To find a crystal among 13 crystals that contain aluminium whose band gap equals 5.77 eV within 0.20 eV, we calculated the band gap candidate by candidate using HSE06@PBE in GPAW 26.7.0. The structures entering the calculations were taken from an earlier relaxation with PBE.

The table below gives the known mean atomic mass for every candidate.

```
candidate     structure  mean atomic mass (u)
Al3Ga3As4P2       P-4m2                  54.3
AlInO3         P6_3/mmc                  38.0
Al5Ga2BN8          P3m1                  24.8
AlGa3In2As5P         P1                  72.6
AlIn2N3           P-3m1                  49.8
Al2CS               R3m                  24.5
Al3In3WO12           R3                  42.2
Li4Al3GaO8           C2                  19.2
Al2Ga2Sb3As          C2                  79.2
Ca2Al7GaO14          P1                  23.4
Al2In3BP6            Cm                  49.6
Al4GaAsP4            Cm                  37.6
TaAlO4             P2/c                  45.3
```

Earlier results for crystals that contain aluminium show that those with a higher mean atomic mass mostly have a smaller band gap, and this trend guided the choice among the candidates.

1. The first candidate, Al2Ga2Sb3As, gives a band gap of 0.92 eV.
2. As the value lies below the target, the search continued with Al5Ga2BN8, which has a lower mean atomic mass of 24.8 u and gives 4.30 eV.
3. The value falls short of the target, and we therefore selected Ca2Al7GaO14, whose mean atomic mass of 23.4 u is lower. Its calculation gives 5.45 eV.
4. This is below the target, so we turned to a crystal with a lower mean atomic mass, namely Li4Al3GaO8 (19.2 u), which gives 5.83 eV.

Its value matches the target of 5.77 eV within the tolerance, so this is the crystal that was sought.